# Effective electron mass across crystals that contain scandium: a screening study

Which of the 11 crystals that contain scandium reaches an effective electron mass of 2.15 mₑ, within 0.06 mₑ? To answer this, PBEsol calculations in SIESTA are run for one candidate at a time. Before these calculations, all structures were relaxed with PBE.

Earlier calculations give the band gap of each candidate, as listed below.

```
candidate,structure,band gap (eV)
La2ScGaO6,P4/mmm,2.9
ScTaSi2O8,I-4m2,3.4
ScAl2InO6,R3,3.3
LaScSi2O7,C2,4.5
ScAlGa2N4,Pm,2.6
ScGa5N6,P3m1,1.9
LuScTa2O8,P2,3.9
Sc4GaN5,R-3m,0.3
LaScAl2O6,P-3m1,3.4
Sc3Zn2GaO8,R-3m,2.8
ScCuSe2,I-42d,1.1
```

For crystals that contain scandium, earlier results point to a link: a larger band gap usually comes with a larger effective electron mass. The search uses this as a guide.

A first calculation, for ScAl2InO6, yields an effective electron mass of 0.38 mₑ. This is too low, so a crystal with a larger band gap is next: LaScSi2O7, with 4.5 eV. It gives 2.15 mₑ. That value lies close enough to 2.15 mₑ, and this crystal ends the search after two runs.